## Screening crystals that contain selenium for a wanted band gap

We are looking for a crystal among 8 crystals that contain selenium with a band gap of 6.0 eV, give or take 0.1 eV. Each candidate is calculated in turn with DD-RSH-CAM in VASP 6.6.1. All geometries were relaxed with HSE06+D3 beforehand. The table below gives the mean atomic mass of each candidate, which is known beforehand.

```
candidate	structure	mean atomic mass (u)
Sb5As3Se12	Pm	89.1
As2Se3	Pnma	77.4
MoSe2	R3m	84.6
H4SeCN2	Pnma	15.4
MgPSe3	R-3	58.4
GaSe	P6_3/mmc	74.3
Mg2AsPSe6	R3	62.8
SbAs3Se6	Pmc2_1	82.0
```

Among crystals that contain selenium, a higher mean atomic mass has mostly gone together with a smaller band gap in earlier results, which helps guide the choice here.

1. First up is Mg2AsPSe6, with a band gap of 3.0 eV.
2. The result is below the target, so we move to a lower mean atomic mass and try H4SeCN2, at 15.4 u. It gives 6.0 eV.

This crystal meets the target of 6.0 eV within the tolerance, and the search ends.